The question is which of 10 crystals of space group P3m1 has a Debye temperature of 374 K, within 20 K. The Debye temperature is calculated for one candidate at a time with SevenNet-l3i5 in SevenNet 0.13.0. The following table lists the previously calculated mean nearest-neighbour distance of each candidate.

```
candidate   mean nearest-neighbour distance (Å)
ScTaInC                                   2.442
Zr2HfPb3O9                                2.131
ZrHfCO                                    2.300
Si3Sn5                                    2.651
Be2Hg2SeS3                                2.301
HfSiC2                                    1.986
GaInBiAs                                  2.707
NbCrSi3C5                                 1.919
TaMoN                                     2.136
Mg4TiSiO8                                 1.835
```

Previous results on crystals of space group P3m1 were used as a guide. For these, a larger mean nearest-neighbour distance has mostly been accompanied by a lower Debye temperature.

For Si3Sn5, taken as the first candidate, 199 K is obtained.

Too low a value is obtained, so the search moves to a smaller mean nearest-neighbour distance. Be2Hg2SeS3, at 2.301 Å, gives 230 K.

To bring the result up, HfSiC2 was tried, having a smaller mean nearest-neighbour distance of 1.986 Å. It gives 381 K.

This is therefore the crystal that was being looked for, with the target of 374 K met within tolerance.